Among 14 crystals that contain selenium we look for a crystal whose Young's modulus is 38.32 GPa to within 2.00 GPa. Each candidate is calculated separately with PBE+D3(BJ), using the unnamed plane-wave code. The table below gives the volume per atom of every candidate, taken from earlier calculations.

```
candidate   structure  volume per atom (Å³)
HfSn3Se8        P-3m1                  25.4
PtTeSe           P3m1                  21.8
ZrPtSe4          P2/m                  22.2
GaSe              R3m                  24.4
Zr2HfSe2S4         Cm                  22.7
Re2TeSe2S        P3m1                  19.6
VSnSe4          P-3m1                  22.4
GaIn3Se2S2         Pm                  26.5
Ga2Tl2Se3S       P3m1                  26.8
Ge3Se2S4        P-3m1                  20.3
ReSeS            P3m1                  17.8
CdSe        NiAs type                  22.9
HfSnSe4         P-3m1                  25.1
Mo2Te3Se         P3m1                  23.0
```

For crystals that contain selenium, earlier results suggest that a larger volume per atom usually comes with a lower Young's modulus, so the choice follows that trend. First, GaIn3Se2S2 is calculated, with a Young's modulus of 41.31 GPa. The value is too high. Moving to a larger volume per atom, we calculate Ga2Tl2Se3S, whose volume per atom is 26.8 Å³, and obtain 38.37 GPa. With a result this close to 38.32 GPa, this crystal is the one looked for, and the search is complete.